At which strain along [001] under uniaxial stress does the volume per atom of Y2ScInN4 (C2/m) come to 12.61 Å³, within 0.02 Å³? Calculations with LDA in CP2K 2026.2 answer this. The set of permitted settings is -2.4, -1.2, 0, +1.2 and +2.4 %. Runs outside this set are not possible.

The search starts at 0 %, which gives 12.76 Å³. The current value is too high. Since stretching a crystal usually gives it more volume, the next run uses -1.2 %. It gives 12.69 Å³.

A straight line through the last two runs reaches the target at about -2.6 %. The nearest available setting is -2.4 %, which gives 12.62 Å³. The target of 12.61 Å³ is met within tolerance, and the search stops here.